The task: find, among 10 films that contain nickel, a crystal whose maximum atomic spin moment equals 3.045 μB to within 0.090 μB. PBEsol calculations in Quantum ESPRESSO handle one candidate at a time. We take the crystal structures from an earlier relaxation with PBE. Earlier calculations give the density of states near the Fermi level of each candidate, as the following table lists.

```
candidate       crystal structure                     film  DOS within 0.2 eV of the Fermi level (states/eV per atom)
Fe5Ni9Pt6(111)                  –  10 Å, Pt at the surface                                                       0.76
Fe3Ni5Ru2(101)                  –  10 Å, Ru at the surface                                                       1.09
Fe2NiRu2(001)                   –   7 Å, Ru at the surface                                                       1.66
LiMnNi(110)                     –   8 Å, Li at the surface                                                       0.71
NiPdPt2(110)                 Pmmm                    8.9 Å                                                       1.74
Fe3Ni2(0001)                    –   8 Å, Fe at the surface                                                       1.40
Fe4Ni(001)                 I4/mmm                   21.3 Å                                                       1.00
Ni2AuPt(110)                    –   8 Å, Au at the surface                                                       1.47
Mn2Fe2Ni(001)                   –   7 Å, Mn at the surface                                                       2.02
Ni2Pd(111)                      –  12 Å, Pd at the surface                                                       1.52
```

We let earlier results guide the choice: for films that contain nickel, the maximum atomic spin moment is mostly smaller where the density of states near the Fermi level is higher.

First we compute Fe3Ni5Ru2(101) and find a maximum atomic spin moment of 2.755 μB. The result falls short of the target. Next comes Fe4Ni(001), whose density of states near the Fermi level is lower at 1.00 states/eV per atom, and it yields 2.881 μB. A straight line through the last two results places the target at a density of states near the Fermi level of about 0.88 states/eV per atom. Among the remaining candidates, Fe5Ni9Pt6(111) comes nearest, with 0.76 states/eV per atom, and gives 3.009 μB. This meets the target 3.045 μB, so this crystal is the one we look for. The search ends after three runs.